We look for a crystal with a surface energy of 1.071 J/m², within 0.030 J/m², among 10 films with (10-10) faces that contain silver. Candidates are calculated one at a time with PBE, using VASP 6.6.1. The following table gives the mean nearest-neighbour distance of the candidates, based on earlier calculations.

| candidate | crystal structure | film | mean nearest-neighbour distance (Å) |
|---|---|---|---|
| CaAgP(10-10) | P-62m | 6.1 Å | 2.6869 |
| InAgO2(10-10) | R-3m | 3.9 Å | 2.0489 |
| AgPt(10-10) | R-3m | 5.7 Å | 2.7433 |
| CrAgO2(10-10) | R-3m | 4.4 Å | 1.9373 |
| LiAg(10-10) | R-3m | 6.8 Å | 2.6762 |
| Ag(10-10) | P6_3/mmc | 5.1 Å | 2.8653 |
| AgAu(10-10) | R-3m | 5.1 Å | 2.8133 |
| CoAg(10-10) | R-3m | 4.7 Å | 2.4564 |
| NiAgSn2(10-10) | P-3m1 | 14.3 Å | 2.6257 |
| Na2AgSn(10-10) | P6_3/mmc | 8.4 Å | 3.0025 |

The selection is guided by a trend seen in earlier results for films with (10-10) faces that contain silver: a larger mean nearest-neighbour distance mostly comes with a lower surface energy.

We start with Ag(10-10), which gives 0.747 J/m². Since the value is too low, the next choice is NiAgSn2(10-10), with a smaller mean nearest-neighbour distance of 2.6257 Å. The result is 0.792 J/m². This is too low, so the next candidate has a smaller mean nearest-neighbour distance: CoAg(10-10), whose mean nearest-neighbour distance is 2.4564 Å. It gives 1.057 J/m². The result lies within the tolerance, which makes this the crystal the search set out to find.